For Ag (hcp), I searched for the thickness of a film with (0001) faces that gives a work function of 4.35 eV within 0.01 eV, using calculations with PW91 in SIESTA. The settings available to me were 4.8, 9.6, 14.4 and 19.1 Å, and no others.

For a starting point I chose 4.8 Å. This gave 4.54 eV. The starting setting was already at the limit of the range, and the value was too high, so only one direction was left to search. The run with 9.6 Å gave 4.44 eV.

Since the change was in the right direction but too small, I continued to 14.4 Å and got 4.38 eV. To go further in the same direction, I ran 19.1 Å next and obtained 4.35 eV. Since this lies within the tolerance, I took it as the final result and stopped.